At which thickness of a film with (100) faces does the work function of BaAl4 (I4/mmm) come to 3.524 eV, within 0.002 eV? Calculations with PBEsol in GPAW answer this. The set of permitted settings is 6.8, 9, 11.3 and 13.6 Å. Runs outside this set are not possible.

The first run, at 11.3 Å, gives 3.518 eV. The value is too low, and the direction of change is not yet known. A second run at 13.6 Å gives 3.490 eV. Wrong direction. Next: 9 Å, on the opposite side. Result: 3.524 eV. The target of 3.524 eV is met within tolerance, and the search stops here.